For SiC (zinc blende), the share of Si replaced by Ta is to be found at which the density equals 7.727 g/cm³ to within 0.400 g/cm³. The question is answered by calculations with PBE, using GPAW. No settings other than 0, 25, 50, 75 and 100 % were considered in the calculations.

The value obtained in the first run, at 100 %, is 11.357 g/cm³. The extreme setting used first gave too high a value. Consequently, only the settings on one side were left to be tried, and the run with 75 % followed, yielding 9.644 g/cm³. The target is estimated at about 47 % by a straight line through the two latest runs. The nearest setting that can be used is 50 %, and it gives 7.726 g/cm³. This value lies within the tolerance, so the search was concluded after three runs.